The aim is a band gap of 1.204 eV for AlAs (zinc blende), within 0.006 eV, by changing the pressure. Each setting was calculated with PBEsol, using Quantum ESPRESSO. One thing to be aware of is that the setting cannot be varied freely. Runs are possible at 0, 2, 4 and 6 GPa and at no other values.

Starting at 0 GPa, the value is 1.333 eV. Starting at an extreme setting has a useful consequence here: the value was too high, so every remaining candidate lies on the same side. The next run used 2 GPa and returned 1.287 eV. A linear estimate from the last two runs suggests 5.6 GPa. I ran the nearest available setting, 6 GPa, and got 1.203 eV. Since this is within the tolerance, the search is finished, with three runs in total.